**A target density of states near the Fermi level among films that contain nickel**

This search covers 8 films that contain nickel. The goal is a density of states near the Fermi level of 1.11 states/eV per atom, within 0.03 states/eV per atom. Each candidate is calculated in turn with r2SCAN in the unnamed code. The table below lists the mean nearest-neighbour distance of each candidate. These values come from earlier calculations.

\begin{tabular}{lrrr}
\hline
candidate & crystal structure & film & mean nearest-neighbour distance (Å) \\
\hline
Ni3Sn(100) & Pmmn & 4.2 Å & 2.49 \\
NiPtSiGe(010) & P2\_1/m & 7.2 Å & 2.31 \\
Ca5Co6Ni4Si10(100) & – & 10 Å, Ni at the surface & 2.37 \\
Ni4SiGe3(001) & – & 12 Å, Si at the surface & 2.30 \\
NiPdGe2(100) & Pmn2\_1 & 14.3 Å & 2.39 \\
Al4Ni5Cu(110) & P4/mmm & 4.1 Å & 2.41 \\
NiSi2(110) & fluorite & 11.4 Å & 2.29 \\
Al2CoNi(110) & P4/mmm & 7.9 Å & 2.42 \\
\hline
\end{tabular}

The choice of candidate relies on earlier results for films that contain nickel. In those results, the density of states near the Fermi level is mostly higher where the mean nearest-neighbour distance is larger.

1. The first crystal tried is Ca5Co6Ni4Si10(100), with a density of states near the Fermi level of 0.56 states/eV per atom.
2. The last result is too low. A larger mean nearest-neighbour distance should help, so Ni3Sn(100) (2.49 Å) is calculated. It gives 1.43 states/eV per atom.
3. A straight line through the last two results puts the target at a mean nearest-neighbour distance of about 2.45 Å. Of the crystals left, Al2CoNi(110) comes nearest, with 2.42 Å. It gives 0.59 states/eV per atom.

The search ends here without a match. Based on the results so far and the rule that guided the search, the wanted crystal should have a mean nearest-neighbour distance between 2.42 Å and 2.49 Å. None of the untried candidates falls in that range. The closest result was that of Ni3Sn(100), at 1.43 states/eV per atom.